### Search over thickness of a film with (0001) faces for a chosen band gap in MgSnO3 (R-3)

Question: at which thickness of a film with (0001) faces does the band gap of MgSnO3 (R-3) reach 3.275 eV, within 0.004 eV? Answered by calculations with PBE in CP2K. The crystal structures were relaxed beforehand with LDA. Available settings for the runs: 4.6, 9.3, 13.9 and 18.6 Å. No other values can be run.

Starting at 18.6 Å, the result is 3.126 eV. The starting setting was the end of the available range, and its value was too low. The search can move in one direction only. Next: 9.3 Å, giving 3.264 eV. Right direction, too short a step. Run at 4.6 Å: 3.274 eV. The target was 3.275 eV, and this result is within tolerance. Done.